The task is to locate the strain along [010] under uniaxial stress at which SnS (Cmcm) reaches a band gap of 0.326 eV, with a tolerance of 0.008 eV. Calculations were done with rev-vdW-DF2 in Quantum ESPRESSO. Only the following settings can be checked: -1.6, -0.8, 0, +0.8 and +1.6 %.

Run 1 was made at −1.6 % and gave 0.409 eV. The first run used the setting at one end of the range, and its value came out too high. Only settings on one side remain, so −0.8 % is next. It gives 0.368 eV. From the last two points, a linear estimate places the target at about +0.02 %. The run at 0 %, the closest setting, returns 0.321 eV. Since this is within tolerance, the search ends after three runs.

Below is the complete list of runs, kept in the order they were performed.

| strain (%) | band gap (eV) |
|---|---|
| −1.6 | 0.409 |
| −0.8 | 0.368 |
| 0 | 0.321 |